The question was which of 11 indium-doped crystals has a change in volume per atom of 5.0 %, within 0.1 %. The change in volume per atom had to be calculated with r2SCAN in VASP for one candidate at a time. The following table gives the distance to the site's neighbours of the candidates, taken from earlier calculations.

```
candidate  crystal structure                      defect  mean distance to neighbours (Å)
SrCd2As2               P-3m1  In-doped, cell of 30 atoms                            2.757
Si3Ge3SnC               Pmm2  In-doped, cell of 32 atoms                            2.622
Mg2SeS                   R3m  In-doped, cell of 28 atoms                            2.724
Si5SnN8                   Pm  In-doped, cell of 28 atoms                            2.064
Al2CdSO3                R-3m  In-doped, cell of 28 atoms                            2.232
Zn2SeS                  P3m1  In-doped, cell of 36 atoms                            2.658
Nb3Al                  Pm-3n  In-doped, cell of 32 atoms                            2.972
NiSi3P4                I-42m  In-doped, cell of 32 atoms                            2.472
GaAl3N4               Pmc2_1  In-doped, cell of 32 atoms                            2.098
Si11Sn                 P-4m2  In-doped, cell of 48 atoms                            2.561
TiSiC2                P6_3mc  In-doped, cell of 32 atoms                            2.192
```

To choose the next candidate, I relied on earlier results for indium-doped crystals: those with a larger distance to the site's neighbours mostly show a smaller change in volume per atom. The first candidate was In-doped Si11Sn, for which the change in volume per atom came out as -0.1 %. That is too low, so I took a crystal with a smaller distance to the site's neighbours next: In-doped Si5SnN8, with a distance to the site's neighbours of 2.064 Å. It gave 5.0 %. This is the crystal I was looking for, so the search ends here.